The aim is to identify which of 12 films that contain gallium has an ionisation energy of 5.400 eV, within 0.050 eV. The ionisation energy is calculated for one candidate at a time with LDA in VASP 6.6.1. The crystal structures used here had previously been relaxed with PBE. The band gap of each candidate is known from earlier calculations and is listed below.

| candidate | crystal structure | film | band gap (eV) |
|---|---|---|---|
| AgGaS2(110) | – | 8 Å, S at the surface | 1.5 |
| AlGaSbAs(11-20) | P3m1 | 6.3 Å | 0.5 |
| GaAs(10-10) | wurtzite | 10.6 Å | 0.7 |
| AlGaO3(0001) | R-3 | 8.9 Å | 3.4 |
| GaSb(110) | zinc blende | 4.4 Å | 0.8 |
| LiGaSe2(11-20) | R3m | 6.1 Å | 1.3 |
| AlGa2As3(100) | I-4m2 | 10.2 Å | 0.8 |
| GaAlSb2(11-20) | R3m | 8.8 Å | 0.7 |
| LiGaAsI(11-20) | R3m | 12.4 Å | 1.0 |
| Al3GaInAs5(11-20) | R3m | 8.2 Å | 1.1 |
| GaIn2SbAs2(11-20) | P3m1 | 4.4 Å | 1.2 |
| Ga2Ag2TeS3(110) | – | 8 Å, Te at the surface | 1.6 |

In earlier results for films that contain gallium, the band gap and the ionisation energy mostly rise together: a larger band gap goes with a higher ionisation energy. This trend is used in selecting the next candidate.

Starting with GaAlSb2(11-20), a value of 4.913 eV was obtained.

Being below the target, the result points to a larger band gap. For LiGaSe2(11-20) (band gap 1.3 eV), the calculation gave 6.027 eV.

Joining the last two results by a straight line, the target corresponds to a band gap of approximately 1.0 eV. The calculation for LiGaAsI(11-20), the nearest remaining candidate at 1.0 eV, gave 5.239 eV.

A straight line through the last two results put the target at a band gap of about 1.1 eV. Of the remaining candidates, Al3GaInAs5(11-20) came nearest (1.1 eV) and gave 5.393 eV.

The result lies within the tolerance, and the crystal is taken as the one that was looked for.